Sought: a crystal, out of 11 iron-doped crystals that contain boron, whose substitution energy is within 0.1 eV of 0.5 eV. Method: PBEsol. Program: the unnamed code. One candidate per run. Values of the distance to the site's neighbours from earlier calculations are given for each candidate in the table below.

| candidate | crystal structure | defect | mean distance to neighbours (Å) |
|---|---|---|---|
| B | R-3m | Fe-doped, cell of 48 atoms | 2.0682 |
| CrBO3 | R-3c | Fe-doped, cell of 40 atoms | 1.9444 |
| ThNi2B2C | I4/mmm | Fe-doped, cell of 30 atoms | 2.0417 |
| Mn2AlB2 | Cmmm | Fe-doped, cell of 25 atoms | 2.1170 |
| Co3NiB2 | Cmmm | Fe-doped, cell of 36 atoms | 2.4355 |
| ThReB4 | Cmmm | Fe-doped, cell of 24 atoms | 2.3951 |
| ThIr3B2 | P6/mmm | Fe-doped, cell of 36 atoms | 2.1607 |
| CoB | Pnma | Fe-doped, cell of 32 atoms | 2.0799 |
| CoNiB | Ima2 | Fe-doped, cell of 24 atoms | 2.4388 |
| ThWB4 | Cmmm | Fe-doped, cell of 24 atoms | 2.4074 |
| Ru2B3 | P6_3/mmc | Fe-doped, cell of 40 atoms | 2.1092 |

For iron-doped crystals that contain boron, earlier results indicate that the substitution energy is mostly lower when the distance to the site's neighbours is larger. This is used to select candidates.

Run 1: Fe-doped CoNiB, substitution energy -0.1 eV. This is too low, so a crystal with a smaller distance to the site's neighbours is next: Fe-doped ThReB4, with a distance to the site's neighbours of 2.3951 Å. It gives 0.2 eV. Below target, so the next choice is Fe-doped ThIr3B2, with a smaller distance to the site's neighbours of 2.1607 Å. It yields 0.6 eV. This meets the target within the tolerance, and the search among the crystals ends here.